This search asks which of 11 crystals of three elements reaches a Young's modulus of 112 GPa, within 7 GPa. The Young's modulus is computed for a single candidate at each step, with PET-OMat-S in UPET. The table below lists the volume per atom for every candidate, taken from earlier calculations.

```
candidate,volume per atom (Å³)
Cr3GeO8 (Pmmm),9.918
Cu2AgSb (P-6m2),18.209
Si5Ge2Sn (Amm2),22.881
CdAuGe8 (Cmmm),21.693
Co4Ni5Cu3 (Pmm2),11.059
Al5NiRh4 (P4/m),13.256
GaInO3 (P6_3/mmc),12.014
TiAlC2 (R-3m),10.015
TaGe2B (P3m1),17.446
GdGa2Fe (Cmmm),19.208
InAu10Bi (C2),19.259
```

In earlier results for crystals of three elements, volume per atom and Young's modulus mostly move in opposite directions: a larger volume per atom tends to mean a lower Young's modulus.

First up is Cu2AgSb. Its Young's modulus is 30 GPa. We need to go up, so we try a smaller volume per atom: Al5NiRh4 at 13.256 Å³, which gives 117 GPa. That is a hit: Al5NiRh4 gives 117 GPa, close enough to 112 GPa, found after two runs.